**Determination of the biaxial strain in the (100) plane at which InPS4 (I-4) attains a target in-plane stress**

It was to be determined at which biaxial strain in the (100) plane the in-plane stress of InPS4 (I-4) comes to -0.306 GPa within 0.060 GPa. Calculations were performed with MACE 0.3.16 at the MACE-MPA-0 level. Runs are available at -1.5, -0.75, +0.75 and +1.5 % only.

The starting point was -1.5 %, for which -0.636 GPa was found. So far the result is too low. It is known that more stretching needs more tensile stress. Accordingly, -0.75 % is chosen as the next setting, and -0.306 GPa is obtained. The target of -0.306 GPa is thus met within the tolerance, and the search is ended after two runs.